The aim is to identify which of 12 films with (001) faces has an electron affinity of 1.305 eV, to within 0.100 eV. The electron affinity is calculated with PBE in the unnamed code, one candidate at a time.

For each candidate, the mean nearest-neighbour distance has been determined in previous calculations, as summarised in the table below.

| candidate | crystal structure | film | mean nearest-neighbour distance (Å) |
|---|---|---|---|
| MoPbO4(001) | I4_1/a | 15.4 Å | 1.9162 |
| BaF2(001) | Pnma | 12.0 Å | 2.5989 |
| MgSiO3(001) | C2/m | 22.2 Å | 1.7067 |
| ScAl2InO6(001) | P2_1/c | 7.7 Å | 1.8532 |
| SiO2(001) | P4_2/mnm | 6.7 Å | 1.7178 |
| Mg3Zn2O5(001) | Immm | 22.7 Å | 2.1039 |
| CdSb(001) | Pbca | 8.7 Å | 2.8329 |
| YSc2N3(001) | Cmcm | 9.3 Å | 2.2056 |
| MgO(001) | rock salt | 17.0 Å | 2.1214 |
| RbCl(001) | rock salt | 16.7 Å | 3.3245 |
| In2MoO6(001) | P4_2/mnm | 9.6 Å | 1.9692 |
| PbSeO3(001) | P2_1/m | 6.4 Å | 1.8768 |

The choice of candidates draws on earlier results for films with (001) faces, which indicate that a larger mean nearest-neighbour distance mostly goes together with a smaller electron affinity.

Starting with YSc2N3(001), the calculated electron affinity is 3.014 eV. This value is too high, so a crystal with a larger mean nearest-neighbour distance is considered next: CdSb(001), whose mean nearest-neighbour distance is 2.8329 Å. It gives 3.756 eV. This departs from the rule of thumb: the result for CdSb(001) lies further from the target, so factors other than the mean nearest-neighbour distance must also play a part. To lower the result, a candidate with a larger mean nearest-neighbour distance is selected, namely RbCl(001) (3.3245 Å). It yields 1.304 eV. The result matches the target of 1.305 eV within the tolerance, so this crystal is identified as the one sought.